Among 11 crystals that contain nitrogen, a crystal is sought whose maximum zone-centre phonon frequency without LO shift equals 638 cm⁻¹, within 6 cm⁻¹. Each candidate is calculated in turn with PBEsol in VASP.

Each candidate's mean nearest-neighbour distance, from earlier calculations, appears in the table below.

```
candidate,structure,mean nearest-neighbour distance (Å)
ZrTiN2,P-6m2,2.176
ScAlGa2N4,P-42m,1.942
Y3Sc2AlN6,P2/m,2.259
Sc4GaN5,I4/m,2.203
Lu2InN3,I4/mmm,2.322
Sc5GaN6,P4/mmm,2.186
Zn2SiGeN4,Pc,1.845
Hf2TaC2N,P3m1,2.235
HfIn3N4,Pm-3m,2.328
AlGa2SbN4,P-42m,1.978
NbW2CN2,P-6m2,2.186
```

Previous results show a trend within crystals that contain nitrogen: a larger mean nearest-neighbour distance mostly goes with a lower maximum zone-centre phonon frequency without LO shift. The search uses this to choose.

The search starts with NbW2CN2, whose maximum zone-centre phonon frequency without LO shift is found to be 702 cm⁻¹. Since the result exceeds the target, the next candidate is Lu2InN3, with a larger mean nearest-neighbour distance of 2.322 Å. Its result is 562 cm⁻¹. The last two results, on a straight line, point to a mean nearest-neighbour distance near 2.248 Å. Among the candidates not yet calculated, Y3Sc2AlN6 (2.259 Å) lies nearest and gives 631 cm⁻¹. A linear estimate puts the target at a mean nearest-neighbour distance of about 2.253 Å. Of the remaining crystals, Hf2TaC2N is nearest, at 2.235 Å, and it yields 641 cm⁻¹. That crystal meets the target of 638 cm⁻¹, and the search stops here.